Question: which of 17 crystals of three elements has an effective hole mass of 2.48 mₑ, within 0.09 mₑ? The effective hole mass is calculated for one candidate at a time with mBJ in VASP. Structures: relaxed with r2SCAN before these calculations.

Known band gap per candidate, taken from previous calculations:

| candidate | band gap (eV) |
|---|---|
| Y2AlN3 (Immm) | 1.5 |
| Ga5InN6 (R3) | 2.5 |
| B6AsP5 (Cm) | 1.9 |
| GaAlP2 (Cm) | 2.5 |
| Ca2Cl2O (Cmmm) | 4.8 |
| V2ZnO6 (C2/m) | 2.7 |
| AlSbO3 (cubic perovskite) | 1.8 |
| AlInS3 (R-3) | 2.5 |
| HfSi5N8 (R-3m) | 3.1 |
| MgCr2O4 (I4_1/amd) | 3.5 |
| TiCoBi (half-Heusler) | 0.8 |
| Sc2ZnSe4 (spinel) | 1.1 |
| LaNbO4 (Cmmm) | 3.0 |
| SiCO4 (I4_1md) | 6.7 |
| MgZnTe2 (Cm) | 2.8 |
| Y2Mg3P4 (P-43m) | 2.0 |
| ScNbO4 (Cmmm) | 2.9 |

Earlier results for crystals of three elements show that a larger band gap mostly goes with a larger effective hole mass. This guides the choice of the next candidate.

1. Run 1: MgZnTe2. Result 0.46 mₑ.
2. Since the value is below the target, SiCO4 follows, with its larger band gap of 6.7 eV. It gives 2.65 mₑ.
3. The result is too high. The next candidate is MgCr2O4, with a smaller band gap of 3.5 eV. It gives 2.52 mₑ.

This crystal is the one sought. Search complete.